The target is a mean nearest-neighbour distance of 2.236 Å for Sc2InN3 (I4/mmm), within 0.002 Å, and the variable to adjust is the strain along [001] under uniaxial stress. Each run was a calculation with PBEsol in ABINIT. For this part of the report, the only settings that could be modelled were -2.4, -1.2, 0, +1.2 and +2.4 %.

The search began with a run at 0 %, giving 2.217 Å. It is known that stretching a crystal usually moves its atoms apart. As the result up to this point was too low, this pointed towards +2.4 %, which gave 2.236 Å. This lies close enough to the target of 2.236 Å, and the search was therefore stopped after two runs.